Target: a band gap of 1.75 eV for GaSe (single layer), tolerance 0.03 eV. Variable: biaxial strain in its plane. Calculations: PBEsol in VASP. Runs are available only at the following settings: -0.8, 0, +0.8 and +1.6 %.

The search starts at 0 %, which gives 2.11 eV.

With the value too high and no direction yet known, the next setting is -0.8 %. Result: 2.30 eV.

By a linear estimate, the target lies at about +1.52 %. Running at the nearest available setting, +1.6 %, gives 1.74 eV.

The target of 1.75 eV is met within tolerance, and the search stops here.